### Hunting for a particular minimum direct gap among crystals of space group C2

Among 13 crystals of space group C2, is there one whose minimum direct gap comes to 3.35 eV, within 0.08 eV? The minimum direct gap of each candidate is worked out in turn, using MS2 in VASP. Each structure had first been relaxed with PBEsol, a separate method from that used for the calculations themselves. The table below gives the mean atomic mass, already known, for each of the candidates.

```
candidate   mean atomic mass (u)
TiC2O6                      18.7
Si3Ge3N8                    29.6
Si4GeSnO12                  27.5
Si3GeO8                     23.7
Si3SnO8                     27.6
BPO4                        17.6
Si3CO8                      18.7
TiGe2O6                     32.1
Sn2CO6                      38.4
Ge2CO6                      28.1
SnSiO4                      35.1
TiSi2O6                     22.2
TiSi3O8                     21.7
```

The choice is guided by what earlier results show for crystals of space group C2: those with a higher mean atomic mass mostly have a smaller minimum direct gap.

We start with TiC2O6, which gives 3.81 eV.

That is too high, so the next candidate should have a higher mean atomic mass: TiSi3O8, with 21.7 u. It gives 4.93 eV.

The result for TiSi3O8 moved away from the target, against the rule of thumb, so the mean atomic mass is not all that counts. The search goes on. To bring the value down, the next choice has a higher mean atomic mass: TiGe2O6, at 32.1 u, giving 4.59 eV.

Since the value is above the target, a crystal with a higher mean atomic mass comes next. Sn2CO6, whose mean atomic mass is 38.4 u, yields 1.94 eV.

A straight line through the last two results puts the target at a mean atomic mass of about 35.0 u. The nearest of the remaining candidates is SnSiO4, at 35.1 u, and it gives 3.38 eV.

That settles it: this is the crystal that meets the target of 3.35 eV.